At which share of Zr replaced by Hf does the volume per atom of ZrPbS3 (Pnma) reach 22.19 Å³, within 0.01 Å³? This is answered here by calculations with LDA in GPAW 26.7.0. For this question, results exist at 0, 25, 50, 75 and 100 % only.

At 100 %, the starting point, the result is 22.06 Å³.

Run one used an extreme setting and fell short of the target. With only one direction left to try, 50 % came next and gave 22.15 Å³.

Drawing a straight line through the last two points gives about 28 % for the target. The nearest setting we can use is 25 %. It gives 22.19 Å³.

Since this lies within the tolerance, the search is finished.